I wanted to find the biaxial strain in the (10-10) plane at which SiGe3 (R3m) has a mean nearest-neighbour distance of 2.466 Å, give or take 0.002 Å, and used GFN1-xTB in tblite to get there. I can only run the calculations at -3, -2, -1 and 0 %, so the answer has to come from one of those settings.

I started at 0 % and got 2.482 Å.

So far the value is too high. We know that stretching a crystal usually moves its atoms apart, so the next setting I tried was -1 %. It gave 2.467 Å. That meets the target within the tolerance, after two runs.